Problem: which of 8 crystals that contain tellurium has a Young's modulus of 59.1 GPa, within 1.0 GPa? The Young's modulus is calculated for one candidate at a time with BEEF-vdW in VASP 6.6.1. Here are the candidates together with their volume per atom, taken from earlier calculations.

| candidate | structure | volume per atom (Å³) |
|---|---|---|
| Al2CuAgTe4 | I-4 | 30.377 |
| AlAgTe2 | I-42d | 32.171 |
| MgSnPbTe3 | P3m1 | 32.620 |
| AlCuTe2 | I-42d | 28.693 |
| CaTe | zinc blende | 45.683 |
| Mg2Al2Te2S3 | P-3m1 | 25.331 |
| BeTe | zinc blende | 23.001 |
| ScAuTe2 | R-3m | 33.974 |

For crystals that contain tellurium, a larger volume per atom mostly goes with a lower Young's modulus, as earlier results show. We use this to choose.

The first candidate is Al2CuAgTe4, whose Young's modulus comes out as 48.9 GPa.

To bring the value up, the next candidate has a smaller volume per atom: AlCuTe2 (28.693 Å³). It returns 59.4 GPa.

Here we have found the crystal in question, and no further run is needed.